# Matching a wanted defect formation energy among tungsten vacancies

Can one of 13 tungsten vacancies reach a defect formation energy of 2.217 eV? A match within 0.100 eV counts. We test candidates one after another with rev-vdW-DF2, run in VASP. Earlier calculations give the outward shift of the neighbours of each candidate. The table lists them.

| candidate | crystal structure | defect | mean outward shift of neighbours (Å) |
|---|---|---|---|
| NbW3Se8 | Pmm2 | W vacancy (site 3 of 3), cell of 23 atoms | 0.0 |
| W3MoTe4Se4 | P3m1 | W vacancy (next to 6 Se), cell of 35 atoms | 0.1 |
| WTe2 | P6_3/mmc | W vacancy, cell of 23 atoms | -0.1 |
| NbWTe2Se2 | P-6m2 | W vacancy, cell of 23 atoms | -0.1 |
| WMoTeS3 | P3m1 | W vacancy, cell of 23 atoms | 0.0 |
| WMoTe4 | P-6m2 | W vacancy, cell of 23 atoms | -0.1 |
| W2Te2SeS | P3m1 | W vacancy (next to 3 S and 3 Se), cell of 23 atoms | 0.0 |
| W2Se3S | Pmn2_1 | W vacancy (next to 3 S and 3 Se), cell of 23 atoms | 0.0 |
| WMoO4 | P-6m2 | W vacancy, +2% biaxial strain in the (0001) plane, cell of 23 atoms | 0.1 |
| W2Mo2Te5Se3 | P3m1 | W vacancy (next to 6 Te), cell of 35 atoms | -0.1 |
| NbW2MoS8 | Pmm2 | W vacancy (site 1 of 2), cell of 23 atoms | 0.0 |
| NbWTeSe3 | P3m1 | W vacancy, cell of 23 atoms | 0.0 |
| W4TeSe7 | P3m1 | W vacancy (site 1 of 4), cell of 35 atoms | -0.1 |

Earlier results give a useful hint, at least for tungsten vacancies. The outward shifts of the neighbours and defect formation energies mostly move together. So a candidate with a larger outward shift of the neighbours likely has a higher defect formation energy. First up is the W vacancy in NbW2MoS8, with a defect formation energy of 6.174 eV. Too high. The W vacancy in NbWTe2Se2 has a smaller outward shift of the neighbours, namely -0.1 Å, so it comes next. It gives 2.138 eV. So the search has found its crystal. It took two runs.